# Screening antimony interstitials in crystals that contain tellurium by defect formation energy

Target: a defect formation energy of 2.2 eV, within 0.1 eV. Candidates: 8 antimony interstitials in crystals that contain tellurium. Method: rev-vdW-DF2 in VASP, one calculation per candidate.

From previous calculations, the maximum shift of a host atom of every candidate is known. The table lists them.

```
candidate   crystal structure                             defect  max. shift of a host atom (Å)
BiSbTe2Se                P2/m  Sb interstitial, cell of 31 atoms                          2.634
GeBiSbTe4                 R3m  Sb interstitial, cell of 29 atoms                          0.965
Sb6Te7Se2                C2/m  Sb interstitial, cell of 31 atoms                          1.090
Sb2Te2Se                  P-1  Sb interstitial, cell of 31 atoms                          1.058
GeSb2Te2S2                R3m  Sb interstitial, cell of 29 atoms                          1.734
Ge2Sb2Te5               P-3m1  Sb interstitial, cell of 37 atoms                          1.619
GeBiSb3Te7               P3m1  Sb interstitial, cell of 37 atoms                          0.447
Ge2SbAsTe5               P3m1  Sb interstitial, cell of 37 atoms                          2.719
```

The choice is guided by a trend seen earlier for antimony interstitials in crystals that contain tellurium: those with a larger maximum shift of a host atom tend to have a lower defect formation energy. The first candidate is the Sb interstitial in Sb2Te2Se, with a defect formation energy of 1.7 eV. Since the value falls short, we turn to the Sb interstitial in GeBiSb3Te7, with a smaller maximum shift of a host atom of 0.447 Å. The result is 2.2 eV. This crystal fits the target, and the search ends here.